At what strain along a shortest lattice vector under uniaxial stress does the band gap of GaSe (single layer) reach 2.737 eV within 0.007 eV? Runs with HSE06@PBE in GPAW settle this. Structural relaxation preceded these calculations and used r2SCAN. Calculations are available only at 0, +0.5, +1 and +1.5 %, so the answer must be chosen from these settings.

A first calculation at 0 % yields 2.786 eV.

The opening run, at the outermost setting, returned a value that is too high. The remaining candidates all lie on one side of it, so +0.5 % follows, with a result of 2.738 eV.

With this result inside the tolerance, the search stops.